Calculations in VASP 6.6.1 with PBE+D3(BJ) are used here. They should find the biaxial strain in the (010) plane at which TaNbW2Se8 (Pmm2) reaches a density of 9.12 g/cm³, within 0.03 g/cm³. Each run must use one of the listed settings. These are -3.6, -2.4, -1.2 and 0 %.

The search begins at 0 %, with a result of 8.57 g/cm³.

Here the result is too low. It is known that stretching a crystal usually lowers its density. Following this, we try -2.4 %. It yields 8.93 g/cm³.

The linear estimate from the last two runs is -3.7 %. Nearest to that is -3.6 %, which gives 9.11 g/cm³.

Close enough. The target of 9.12 g/cm³ is reached, and the search ends after three runs.

All runs so far appear in the next table. They are given in the order in which they were made.

| strain (%) | density (g/cm³) |
|---|---|
| 0 | 8.57 |
| -2.4 | 8.93 |
| -3.6 | 9.11 |